# Zn2GeSnO6 (R3): finding the biaxial strain in the (10-10) plane that gives a chosen volume per atom

The task is to find the biaxial strain in the (10-10) plane that gives Zn2GeSnO6 (R3) a volume per atom of 10.554 Å³, to within 0.020 Å³. The volume per atom is calculated with PBEsol in VASP 6.6.1. The settings open to calculation are -0.8, 0, +0.8 and +1.6 %.

The first run, at 0 %, gives 10.442 Å³.

The value so far is too low. It is known that stretching a crystal usually gives it more volume. The next setting is therefore +0.8 %, on the side this points to. It gives 10.542 Å³. With this result the target is met within the tolerance. In total the search took two runs.